This section seeks, among 8 crystals that contain oxygen, a crystal whose shear modulus equals 120.59 GPa to within 3.00 GPa, with each candidate calculated in turn using PBEsol+U as implemented in the unnamed code. For each of the candidates, the volume per atom is known from previous calculations, as summarised in the table that follows.

| candidate | structure | volume per atom (Å³) |
|---|---|---|
| Sr2TiGeO6 | Fm-3m | 11.391 |
| BaSrZrTiO6 | F-43m | 13.232 |
| ZrHfTiGeO8 | P2 | 12.525 |
| BaCaZr2O6 | Fm-3m | 14.203 |
| TiSiO4 | Cmmm | 9.136 |
| ScAgO2 | R-3m | 13.525 |
| Sr2HfGeO6 | Fm-3m | 12.257 |
| CuScO2 | R-3m | 12.609 |

The choice of candidates is guided by earlier results for crystals that contain oxygen, in which the shear modulus is mostly lower where the volume per atom is larger. The first candidate is BaSrZrTiO6, and its shear modulus is calculated to be 101.81 GPa. The result lies below the target, so the next candidate should have a smaller volume per atom. This is CuScO2, whose volume per atom is 12.609 Å³, and it yields 44.56 GPa. Against the rule of thumb, CuScO2 takes the value further from the target, so the volume per atom evidently does not decide the outcome on its own. The search goes on from here. With the value too low, the next choice is TiSiO4, which has a smaller volume per atom of 9.136 Å³ and gives 149.70 GPa. With the value too high, the next choice is Sr2TiGeO6, which has a larger volume per atom of 11.391 Å³ and gives 119.81 GPa. This crystal thus meets the target of 120.59 GPa, which concludes the search.